Going through crystals of space group R-3m to match an effective hole mass

Which of 9 crystals of space group R-3m has an effective hole mass of 0.15 mₑ, within 0.01 mₑ? To find out, we run LDA calculations in SIESTA, one candidate per run.

From earlier calculations we already know the minimum direct gap of each candidate:

| candidate | minimum direct gap (eV) |
|---|---|
| KYSe2 | 2.543 |
| HgPb3S4 | 0.458 |
| CaP2C | 0.508 |
| NaTaN2 | 1.853 |
| CdPb3S4 | 0.503 |
| CaPbSe2 | 1.383 |
| SrPbSe2 | 1.440 |
| LiYTe2 | 1.888 |
| InAlN2 | 2.233 |

Here is what guides the choice: among crystals of space group R-3m, a larger minimum direct gap mostly goes with a larger effective hole mass, going by earlier results.

Our first calculation is for SrPbSe2, which comes to 0.28 mₑ. The value is too high. A crystal with a smaller minimum direct gap is taken next, CaP2C (0.508 eV), and gives 0.15 mₑ. So this is the crystal we were looking for.